This section traces a search for the strain along [010] under uniaxial stress at which the mean nearest-neighbour distance of Fe3CoB4 (Pm) equals 1.963 Å, within 0.001 Å, based on PET-OMat-S calculations performed in UPET. No settings other than -3, -1.5, 0, +1.5 and +3 % were considered in the runs.

A first calculation at +3 % gives a value of 1.970 Å.

The current value is too high, and the physics offers a clear guide here: stretching a crystal usually moves its atoms apart. Following this, the search turns to 0 %, where the value is 1.964 Å.

The value falls within the tolerance, and the search stops here, having used two runs.